The question is this. At which share of Ge replaced by Si does the lattice parameter a of ZrCo6Ge6 (P6/mmm) reach 4.87 Å, within 0.01 Å? Calculations with WC in GPAW will answer it. Only the settings 0, 33.3, 66.7, 83.3 and 100 % can be computed. Values between them are not available.

The search starts at 0 %, which gives 5.01 Å. The value from the first run is too high. That run used the outermost setting, so nothing lies further in that direction. We therefore turn to 66.7 %, and obtain 4.92 Å.

The last step went the right way, but not far enough. The next run is at 83.3 %, further on. It gives 4.90 Å. The direction was correct, yet the target was not reached. We continue to 100 %. The result is 4.87 Å. That value falls within the tolerance, and the search stops here.